## Search among crystals of two elements for a given density

Among 12 crystals of two elements, we search for one with a density of 8.09 g/cm³, within 0.30 g/cm³. Candidates are calculated one at a time with AM05 in VASP 6.6.1.

For all candidates, the mean atomic mass is known beforehand:

| candidate | structure | mean atomic mass (u) |
|---|---|---|
| InPd | CsCl type | 111 |
| BaS | rock salt | 85 |
| TaSe2 | CdI2 type | 113 |
| RhO2 | fluorite | 45 |
| VS2 | CdI2 type | 38 |
| FeSi2 | P4/mmm | 37 |
| BN | zinc blende | 12 |
| HfC | rock salt | 95 |
| TaP | I4_1md | 106 |
| PbS | Cmcm | 120 |
| AlRu | CsCl type | 64 |
| InPd | rock salt | 111 |

For crystals of two elements, earlier results show mean atomic masses and densities rising together in most cases, and the choice of candidates follows this. The density of TaSe2, the first candidate, comes out as 8.40 g/cm³. To lower the result, InPd (rock salt) is chosen for its lower mean atomic mass of 111 u. It gives 9.36 g/cm³. Against the rule of thumb, InPd (rock salt) moved the result away from the target. The mean atomic mass is not all that counts, and the search goes on. Since the value exceeds the target, HfC follows, with a lower mean atomic mass (95 u) and a result of 13.01 g/cm³. The result for HfC runs against the rule of thumb and away from the target, showing that more than the mean atomic mass counts. The search goes on. Since the value exceeds the target, FeSi2 follows, with a lower mean atomic mass (37 u) and a result of 5.11 g/cm³. A straight line through the last two points meets the target at a mean atomic mass of about 59 u, so AlRu (64 u) is next. It gives 8.09 g/cm³. This is within tolerance of the target, 8.09 g/cm³, so this crystal is the one sought. The search took five runs.